Searching crystals of space group Pnma for a chosen formation energy

Among 9 crystals of space group Pnma, one with a formation energy of −0.712 eV/atom within 0.040 eV/atom is the goal. We compute the formation energy candidate by candidate with PBE in VASP 6.6.1.

The following table gives the known mean atomic mass of all candidates.

```
candidate,mean atomic mass (u)
TaFeSi,88
ErFeSi,84
YGa3Ni,71
ScGaO3,33
TiNiP,46
ZrMnP,59
TbFeCu4Sn,84
DyCrSn,111
CrAgSi,63
```

The choice follows a trend from earlier results for crystals of space group Pnma: those with a higher mean atomic mass mostly have a higher formation energy. The search starts with CrAgSi, whose formation energy comes out at 0.194 eV/atom. Too high, so we pick a crystal with a lower mean atomic mass. The choice is ScGaO3, at 33 u, which gives −2.625 eV/atom. A linear estimate calls for a mean atomic mass of about 53 u. The nearest candidate still untried is ZrMnP, at 59 u, and its result is −1.056 eV/atom. After three runs, the search ends without a match. The results so far and the guiding rule place the wanted crystal at a mean atomic mass between 59 u and 63 u, yet none of the untried candidates falls in that range. The closest result belongs to ZrMnP, at −1.056 eV/atom.